# Strain along [110] under uniaxial stress needed for a chosen volume per atom in Si7C (P-4m2)

This search finds the strain along [110] under uniaxial stress for which the volume per atom of Si7C (P-4m2) equals 17.04 Å³ within 0.02 Å³. Calculations: PBEsol, VASP 6.6.1. The search is limited to -3, -1.5, 0, +1.5 and +3 %. Runs at other settings are not possible.

The first run, at 0 %, gives 17.26 Å³.

The current value is too high, and stretching a crystal usually gives it more volume. We therefore try −1.5 % and get 17.15 Å³.

From the last two runs, a straight line hits the target at roughly −3.0 %. At −3 %, the closest setting, the result is 17.04 Å³.

The value is close enough. The search ends after three runs.

All runs described above are listed here in order.

| strain (%) | volume per atom (Å³) |
|---|---|
| 0 | 17.26 |
| −1.5 | 17.15 |
| −3 | 17.04 |